The question is which biaxial strain in the (010) plane brings the mean nearest-neighbour distance of ZrTiSi4 (F222) to 2.6304 Å, within 0.0040 Å. Calculations with PBE in CP2K 2026.2 answer it. Runs are possible only at -1.6, -0.8, 0, +0.8 and +1.6 %.

Starting at 0 % yields 2.6086 Å. So far the result is too low. Since stretching a crystal usually moves its atoms apart, the next setting is +1.6 %. It gave 2.6466 Å. A straight line through the last two results points to roughly +0.92 %. The next run uses +0.8 %, the nearest setting. It yields 2.6276 Å. The value falls inside the tolerance. The search took three runs in all.